# Finding the strain along [11-20] under uniaxial stress that gives WMo3Te8 (P-6m2) the wanted minimum direct gap

Question: at which strain along [11-20] under uniaxial stress does WMo3Te8 (P-6m2) reach a minimum direct gap of 0.917 eV, to within 0.004 eV? The answer comes from rVV10 calculations run in VASP 6.6.1. Runs exist for -3, -2, -1 and 0 % and for no other settings.

At 0 %, the first result is 0.855 eV. At the end of the range, the first run gave a value that is too low. That leaves settings on one side only. Next is -1 %, which gives 0.884 eV. The last two points, joined by a straight line, hit the target at about -2.1 %. At -2 %, the nearest setting on offer, the result is 0.917 eV. This hits the target. The setting is -2 %, with a value of 0.917 eV, found in three runs.